## Adjusting the pressure until Al6CoCu4Ru (P2/m) has the required mean nearest-neighbour distance

I looked for the pressure at which the mean nearest-neighbour distance of Al6CoCu4Ru (P2/m) hits 2.467 Å (tolerance 0.001 Å), using PBEsol in VASP. Runs are only available at 0, 1.5, 3, 4.5 and 6 GPa.

A first run at 4.5 GPa gives 2.456 Å. The value is too low, and since pressure usually brings the atoms closer together, the next run uses 1.5 GPa. It gives 2.467 Å. This is within the tolerance, and the search is done.